We determine the strain along [0001] under uniaxial stress at which the band gap of YCl3 (P6_3/m) reaches 4.385 eV within 0.006 eV, using r2SCAN calculations in GPAW 26.7.0. Calculations are available only at the following settings: -2.4, -1.6, -0.8 and 0 %.

The first run, at 0 %, gives 4.472 eV.

With the first result, obtained at the end of the range, exceeding the target, the remaining candidates all lie on one side. -0.8 % follows and yields 4.430 eV.

The linear estimate is -1.66 %. The nearest setting, -1.6 %, is calculated next and gives 4.386 eV.

As this is within tolerance of the target value, no further runs are needed.